A band gap of 1.94 eV, within 0.20 eV, was sought among 12 crystals that contain oxygen by calculating one candidate at a time with PBE0 in VASP. Before the present calculations, all structures had been relaxed using PBEsol.

The mean atomic mass of each candidate is already known and is listed below.

\begin{tabular}{lrr}
\hline
candidate & structure & mean atomic mass (u) \\
\hline
Hf3TiO8 & I-42m & 59.28 \\
SnO2 & P3\_221 & 50.24 \\
ScNbSiGeO8 & I-4m2 & 30.55 \\
SnSiO4 & Pmmm & 35.13 \\
InCuW2O8 & P2 & 56.17 \\
LiCoO2 & R-3m & 24.47 \\
VZn2AsO7 & Cm & 33.51 \\
SnO2 & I4\_1/amd & 50.24 \\
ZrSi2O6 & C222 & 27.04 \\
CsCuO & Cmcm & 70.82 \\
Ag2O & Pn-3m & 77.25 \\
Sc3GaO6 & R3 & 30.06 \\
\hline
\end{tabular}

In the search, use was made of the tendency, seen in earlier results for crystals that contain oxygen, of a higher mean atomic mass to go mostly with a smaller band gap. The search was begun with SnO2 (P3_221), for which 4.07 eV was obtained. Too high a result led to the choice of a crystal with a higher mean atomic mass, namely CsCuO (70.82 u), which yielded 3.02 eV. A crystal with a higher mean atomic mass was needed after this high value, and Ag2O, at 77.25 u, was calculated, giving 1.98 eV. This crystal is thus the one that was looked for, and no further candidates were calculated.